Identifying a crystal with a specified shear modulus among crystals of space group I4/mmm

We looked for a shear modulus of 64 GPa, within 2 GPa, among 9 crystals of space group I4/mmm. One candidate at a time was calculated with SevenNet-0 in SevenNet. Previous calculations give the volume per atom of all candidates. They are summarised in the table that follows.

```
candidate  volume per atom (Å³)
Mg6CdO7                   10.42
Li3SbO4                    9.63
FeNi2                     10.73
ThGeTe                    27.48
AlGa2Co3                  11.85
NbW2                      16.81
Mg6ZnO7                    9.72
CoCu8                     11.73
Mg6HgO7                   10.72
```

For crystals of space group I4/mmm, earlier results indicate that the shear modulus is mostly lower where the volume per atom is larger. The choice of candidates follows this trend.

The first calculation, for Mg6ZnO7, gave 85 GPa.

With the result above the target, we turned to AlGa2Co3, whose volume per atom of 11.85 Å³ is larger. It yielded 63 GPa.

It is therefore the crystal that was looked for. The search required two runs.